# Finding the share of O replaced by C that gives PbO2 (rutile) a target lattice parameter c

We look for the share of O replaced by C at which PbO2 (rutile) has a lattice parameter c of 3.38 Å, within 0.01 Å, and run LDA calculations in CP2K to find it. Runs exist only at the following settings: 0, 3.12, 6.25 and 12.5 %.

The first run, at 0 %, gives 3.34 Å.
A value that is too low at the outermost setting leaves only one direction open. The search therefore tries 6.25 % next and obtains 3.36 Å.
Drawing a straight line through the last two results, we expect the target at about 12.5 %. The run at 12.5 %, the nearest option, yields 3.38 Å.
That matches the target of 3.38 Å within the tolerance, and the search ends after three runs.